# A wanted mean nearest-neighbour distance among crystals that contain oxygen: work so far

My aim is a crystal among 11 crystals that contain oxygen with a mean nearest-neighbour distance of 2.19 Å, give or take 0.01 Å. I run PBEsol calculations in SIESTA 5.4.2 for one candidate after another. The mean atomic mass of each candidate is already known and is listed below.

```
candidate           mean atomic mass (u)
K2TaNbO6 (Pm)                       44.8
NaHfTiBiO6 (F-43m)                  55.4
HfNbO4 (P-42_1m)                    55.9
HfSnO4 (R-3m)                       60.2
RuPbSO2 (P4/mmm)                    74.5
Li2AgSbO4 (P-6m2)                   38.4
Ba2TaAsO6 (Fm-3m)                   62.7
HfSi2SnO8 (P-1)                     40.1
YScAl2O6 (P-3m1)                    28.4
NbMo3O8 (C2/m)                      42.4
ZrSi3O8 (R3m)                       25.3
```

Among crystals that contain oxygen, earlier results show that a higher mean atomic mass mostly goes with a larger mean nearest-neighbour distance. I let this guide which candidate to try. The first candidate is ZrSi3O8, with a mean nearest-neighbour distance of 1.65 Å. Since the result is too low, I moved to RuPbSO2, whose mean atomic mass is higher at 74.5 u. The result is 2.22 Å. The value is above the target. I therefore chose Ba2TaAsO6, with its lower mean atomic mass of 62.7 u, and got 2.19 Å. With this result, I have found the crystal I was looking for, after three runs.